The task is to find the strain along [010] under uniaxial stress at which KHf2BiO6 (Pmm2) has a mean nearest-neighbour distance of 2.1408 Å, within 0.0010 Å, using SevenNet-0 in SevenNet 0.13.0. Calculations are available only at -3, -1.5, 0, +1.5 and +3 %.

At +1.5 %, the first run gives 2.1619 Å. 0 % comes next and gives 2.1558 Å. It was chosen because the value so far is too high and stretching a crystal usually moves its atoms apart. The last two runs, joined by a straight line, point to about −3.7 %. At −3 %, the nearest available setting, the value is 2.1402 Å. This is within the tolerance, so the search ends after three runs.

The complete set of runs, in chronological order, is given in the table.

| strain (%) | mean nearest-neighbour distance (Å) |
|---|---|
| 1.5 | 2.1619 |
| 0 | 2.1558 |
| −3 | 2.1402 |